A hunt through crystals of space group P3m1 for a target band gap

Which of 16 crystals of space group P3m1 has a band gap of 4.4 eV, within 0.2 eV? To find out, we calculate the band gap with r2SCAN in VASP, one candidate at a time. What we already know is the mean atomic mass of each crystal:

```
candidate  mean atomic mass (u)
Ga4Sb3P                   84.39
Ga4Sb3As                  89.89
Sn2C                      83.14
YIn3N4                    61.17
Al7BN8                    19.48
GaN                       41.87
AlGa2P3                   43.23
Ga4AsP3                   55.84
Ga2SbP                    73.05
SiC2                      17.37
SiSn2                     88.50
Y3AlN4                    43.72
Ga4SbP3                   61.70
AlGa2As3                  65.20
LaYN2                     63.96
ScAl7N8                   21.62
```

Among crystals of space group P3m1, a higher mean atomic mass has mostly gone together with a smaller band gap in earlier results. That helps decide which candidate to try. The first candidate is AlGa2As3, with a band gap of 1.2 eV. Since the value falls short, we look for a lower mean atomic mass and choose Al7BN8, with 19.48 u. Its result is 4.5 eV. This crystal fits the target of 4.4 eV, and the search ends here.